# The strain along [111] under uniaxial stress at which Si7Ge (P-43m) reaches a chosen maximum zone-centre phonon frequency without LO shift

The question was at which strain along [111] under uniaxial stress the maximum zone-centre phonon frequency without LO shift of Si7Ge (P-43m) comes to 535 cm⁻¹, within 1 cm⁻¹. I answered it by calculations with Tersoff in LAMMPS. Only the settings -2, -1, 0, +1 and +2 % can be run, and no values in between.

I began at 0 %, which gave 527 cm⁻¹.

The result is too low, but a single run cannot indicate the direction. A second run at +1 % gave 525 cm⁻¹.

The direction was wrong. A run on the other side, at −2 %, gave 542 cm⁻¹.

Drawing a straight line through the last two results, one arrives at about −0.8 %. The closest setting available is −1 %, and it gave 535 cm⁻¹.

With this result the target is met within the tolerance, after four runs.